Using VASP with r2SCAN+rVV10, the minimum direct gap was computed candidate by candidate to find which of 13 crystals of space group P-3m1 comes to 0.316 eV within 0.060 eV. From earlier calculations, the formation energy is already known for every candidate. These values are collected below.

| candidate | formation energy (eV/atom) |
|---|---|
| PtSn4Se10 | -0.44 |
| BeS | -1.15 |
| GeBi4Te7 | -0.22 |
| Y2Ge2Te5 | -0.88 |
| Cs2PtC2 | -0.20 |
| Ce2ZrO6 | -3.80 |
| K2PtC2 | -0.18 |
| GeSb4Te6S | -0.15 |
| Ce2TiO6 | -3.53 |
| Rb2PtC2 | -0.17 |
| Sc4GeTe7 | -1.15 |
| TiPtS4 | -1.04 |
| GeBi4Te6S | -0.26 |

Earlier results for crystals of space group P-3m1 show that those with a higher formation energy mostly have a smaller minimum direct gap. This trend guided the choice of candidates. First in line is Ce2ZrO6, yielding 2.083 eV. Too high. A crystal with a higher formation energy is chosen, BeS (-1.15 eV/atom), and gives 5.181 eV. Against the expectation from the formation energy, BeS moves the result away from the target, showing that other factors matter as well. As the value is above the target, GeSb4Te6S is chosen next for its higher formation energy of -0.15 eV/atom, and it gives 0.344 eV. This crystal is therefore the one sought, and the search ends here.